# Determination of the strain along [0001] under uniaxial stress that gives Al5As2P3 (R3m) a specified volume per atom

The objective is a volume per atom of 21.967 Å³ for Al5As2P3 (R3m), to within 0.030 Å³, by adjusting the strain along [0001] under uniaxial stress. Each run is a PBE calculation in the unnamed code. Only the following settings can be evaluated: -1, 0, +1 and +2 %.

The starting point is -1 %. The result there is 21.761 Å³. The value so far is too low. Since stretching a crystal usually gives it more volume, the next run uses 0 %, which gives 21.890 Å³.

The linear estimate based on the last two runs is approximately +0.6 %. The closest setting that can be used is +1 %, and it yields 22.023 Å³. No setting is found. The target of 21.967 Å³ falls between the results of 0 % and +1 %, which are adjacent settings, and neither is within the tolerance. The result for +1 %, 22.023 Å³, is the closer of the two. Linear interpolation gives about +0.6 % as the setting that would meet the target.

The runs described above are listed below in the order in which they were made.

| strain (%) | volume per atom (Å³) |
|---|---|
| -1 | 21.761 |
| 0 | 21.890 |
| 1 | 22.023 |